Out of 12 crystals that contain sulfur, I looked for one with a band gap of 1.457 eV, within 0.060 eV. Each candidate was calculated in turn using LDA in CP2K 2026.2. Before these calculations, the structures were relaxed using a different method, r2SCAN. The mean atomic mass was already available for all the candidates and is listed below.

```
candidate            mean atomic mass (u)
MnSO4 (Cmcm)                        25.17
LaSO (Cmce)                         62.32
InCuSeS (P1)                        72.35
ZrSO (P4/nmm)                       46.43
Zn2Cd2HgS5 (R3m)                    71.65
HgS (R3m)                          116.33
TiZnCu2Se2S2 (Aem2)                 57.80
CdS (P3m1)                          72.23
YScV2Si4S4 (I4mm)                   39.69
Na2CaYCuS4 (P-42m)                  40.75
Hg5SeS4 (Imm2)                     121.02
InAgS2 (Pna2_1)                     71.70
```

Earlier results for crystals that contain sulfur show that those with a higher mean atomic mass mostly have a smaller band gap, and this was used to guide the choice of candidates.

I began with InAgS2, which gives 0.272 eV. The result falls short of the target, so MnSO4 was chosen for its lower mean atomic mass (25.17 u). It gives 1.444 eV. This is close enough to 1.457 eV to meet the tolerance, so this crystal is the one that was wanted.